# Among crystals of space group P-4m2 that contain oxygen, one crystal with the wanted density

Here, 13 crystals of space group P-4m2 that contain oxygen are candidates for a density of 9.609 g/cm³, with a tolerance of 0.200 g/cm³. Their densities are calculated singly with PET-OMat-S, run in UPET, until one fits. Each candidate's mean atomic mass is known from the outset and appears in the table below.

| candidate | mean atomic mass (u) |
|---|---|
| HfGeO4 | 53 |
| Zr2HfMoO8 | 49 |
| LuNbO4 | 55 |
| HfPbO4 | 75 |
| HfNbO4 | 56 |
| HfSnO4 | 60 |
| TiGeO4 | 31 |
| Zr2HfTiO8 | 45 |
| Cu2SeO | 56 |
| W2SiGeO8 | 50 |
| ZrHf2WO8 | 63 |
| GeSn3O8 | 46 |
| HfSiO4 | 45 |

Earlier results for crystals of space group P-4m2 that contain oxygen show that those with a higher mean atomic mass mostly also have a higher density, and this guides the choice among the candidates. Beginning with Zr2HfMoO8, the density is found to be 7.278 g/cm³. Too low, then. Moving to a higher mean atomic mass leads to ZrHf2WO8 (63 u), for which the calculation returns 9.493 g/cm³. This is the crystal the search was meant to find, and it took two runs to reach it.